## Finding the biaxial strain in the (0001) plane that gives Si2GeSn (P31m) a chosen density

Suppose we need the density of Si2GeSn (P31m) to be 4.270 g/cm³, within 0.008 g/cm³. We find the biaxial strain in the (0001) plane that achieves this by calculating with SevenNet-0 in SevenNet 0.13.0 at one setting after another. The calculations can only be run at the following settings: -3, -2, -1 and 0 %.

At -1 %, the starting point, the calculation yields 4.217 g/cm³.

The result so far is too low. Since stretching a crystal usually lowers its density, the next setting should lie on the side that corrects this, so we ran -2 %, which gave 4.274 g/cm³.

The value is within the tolerance, which completes the search after two runs.

Interpolated between the runs we have, a value of exactly 4.270 g/cm³ lies at about -1.93 %.